## Searching among point defects in crystals that contain yttrium for a wanted maximum gap near the Fermi level

Which of 11 point defects in crystals that contain yttrium has a maximum gap near the Fermi level of 0.49 eV, within 0.10 eV? To find out, I calculated the maximum gap near the Fermi level for one candidate at a time. I used LDA in VASP 6.6.1.

We begin with known values. The following table gives the change in volume per atom of each candidate from earlier calculations.

| candidate | crystal structure | defect | change in volume (%) |
|---|---|---|---|
| YPtSb | half-Heusler | 25% Ge | −1.6 |
| Y2O3 | R-3c | As-doped, cell of 30 atoms | 6.4 |
| YScAlN3 | P3m1 | Cd-doped, cell of 24 atoms | −1.1 |
| YScGaN3 | P3m1 | Zn-doped, cell of 24 atoms | 0.4 |
| Y3ScO6 | R3 | Ba-doped, cell of 30 atoms | 2.1 |
| La3YO6 | P3m1 | Cl-doped, cell of 30 atoms | 3.2 |
| LaYTa2O8 | P2 | W-doped, cell of 24 atoms | −0.1 |
| YAlGaN3 | Cm | Si-doped, cell of 36 atoms | −1.4 |
| Y2Ni2SiTe | R3m | Hf-doped, cell of 24 atoms | −1.3 |
| BaY2O4 | spinel | Cs-doped, cell of 56 atoms | 0.8 |
| YScAl2N4 | P2/m | Zn-doped, cell of 32 atoms | 0.8 |

Among point defects in crystals that contain yttrium, a larger change in volume per atom mostly goes with a larger maximum gap near the Fermi level. This is known from earlier results. It helps us choose the next candidate.

For the first run, I chose W-doped LaYTa2O8. Its calculated maximum gap near the Fermi level is 3.11 eV. The last result is above the target. So I looked for a smaller change in volume per atom. Si-doped YAlGaN3 has a change in volume per atom of −1.4 % and gives 1.98 eV. The value lies above the target. A crystal with a smaller change in volume per atom is therefore next. This is YPtSb with 25% Ge, at −1.6 %. The result is 0.50 eV. The result lies within the tolerance. This crystal is the answer, found after three runs.